We have 10 crystals of space group I-42d. We want one with a volume per atom of 29.8 Å³, give or take 0.6 Å³. Each candidate is calculated separately with PBEsol in GPAW 26.7.0. For each candidate, the mean atomic mass is already known. Here it is:

```
candidate  mean atomic mass (u)
SiSe2                        62
LiInS2                       46
GaBAs2                       58
CuGeP2                       50
SnSe2                        92
Si2GeC                       35
CdGeP2                       62
CaTiN2                       29
LiAlTe2                      72
CuAsSe2                      74
```

Among crystals of space group I-42d, earlier results link the two properties. A higher mean atomic mass mostly comes with a larger volume per atom. That guides the next choice.

First up is SiSe2, which gives 25.4 Å³.

Below target. We go to CuAsSe2, with its higher mean atomic mass of 74 u, and get 23.9 Å³.

That is a step back. CuAsSe2 moved away from the target, against the trend. So the mean atomic mass alone does not decide it. We fell short. So we pick SnSe2, which has a higher mean atomic mass of 92 u. The result is 29.9 Å³.

This is close enough to 29.8 Å³. So this crystal is the one we wanted.